Target: a band gap of 0.274 eV ± 0.020 eV for CuAgS (Cmcm). Runs with r2SCAN in GPAW vary the strain along [100] under uniaxial stress until the target is met. Runs are possible only at -1.2, 0, +1.2 and +2.4 %.

We start at 0 % and get 0.429 eV. The value lies above the target, and a single point gives no direction. We therefore try +2.4 % and get 0.688 eV. The linear estimate from the last two runs is about -1.4 %. We run at -1.2 %, the closest available setting, and get 0.281 eV. The result is close enough to the target of 0.274 eV. The search stops here.